# Search over biaxial strain in the (0001) plane for a set band gap of ZnS (P3m1)

Target: a band gap of 1.902 eV for ZnS (P3m1), within 0.010 eV. To get there, the biaxial strain in the (0001) plane is changed and each run is calculated in VASP 6.6.1 with PBE. Calculations are limited to -2.4, -1.2, 0, +1.2 and +2.4 %.

Run 1, at 0 %, yields 2.019 eV.

With the value above target, the next run goes to +2.4 % to see the trend. It gives 1.763 eV.

Straight-line estimate: +1.1 %. The run at +1.2 %, nearest to it, yields 1.895 eV.

Close enough to 1.902 eV. Stopped after three runs.